Here we search 10 crystals that contain zirconium for one whose band gap comes to 0.91 eV within 0.10 eV. Calculations with r2SCAN+D3(BJ) in the unnamed plane-wave code are run for one candidate at a time.

We begin with what earlier calculations tell us: the volume per atom of every candidate, shown in the table below.

```
candidate      structure  volume per atom (Å³)
ZrS2              P2_1/c                 20.27
Zr2HfTe2Se2S2         C2                 27.12
ZrTe5               Cmcm                 33.81
ZrSn2Se2S4          C2/m                 24.33
Zr2Se3S             P2_1                 22.24
ZrSnSe4            P-3m1                 25.91
Zr3HfO8             Pmm2                 12.71
ZrTiS6                Pm                 19.66
Ba2ZrPdO6          Fm-3m                 13.61
Zr3SnO8             Immm                 12.61
```

To choose among the candidates, we relied on a trend seen in earlier results for crystals that contain zirconium: a larger volume per atom mostly goes with a smaller band gap. The calculation for Zr2Se3S, the first candidate, gives 0.68 eV. That lies below the target, so we move to ZrS2, which has a smaller volume per atom of 20.27 Å³. The calculation gives 0.95 eV. So this is the crystal that was sought, and the search ends at this point.